# Matching a target formation energy within a set of crystals that contain lanthanum

Which of 11 crystals that contain lanthanum has a formation energy of -3.318 eV/atom, to within 0.100 eV/atom? To answer this, the formation energy is calculated candidate by candidate with r2SCAN, using VASP.

For each candidate, the volume per atom is already known from previous calculations, as the table shows.

| candidate | structure | volume per atom (Å³) |
|---|---|---|
| La2Se2S | P-6m2 | 34.92 |
| La2YAlO6 | P-6m2 | 15.17 |
| La3GaIn2Pt3 | Amm2 | 23.28 |
| K2La2Si3O10 | I4/mmm | 11.53 |
| La2LuY3O9 | P3m1 | 14.36 |
| La3Au3As4 | I-43d | 23.74 |
| Ba2LaTaO6 | C2/m | 16.19 |
| LaGa6 | Pm-3m | 28.17 |
| LaYNb2O8 | P2 | 13.00 |
| La2GaBiBr3 | P4/mmm | 34.01 |
| La2ScFeO6 | R-3 | 12.74 |

Earlier results for crystals that contain lanthanum show that those with a larger volume per atom mostly also have a higher formation energy, and this guides the choice of the next candidate. We begin with La3Au3As4, and the calculation gives -1.077 eV/atom. Since the result lies above the target, we turn to a crystal with a smaller volume per atom, namely La2ScFeO6 at 12.74 Å³. It gives -3.321 eV/atom. This lies within the tolerance around the target of -3.318 eV/atom, so this crystal is the one sought, found after two runs.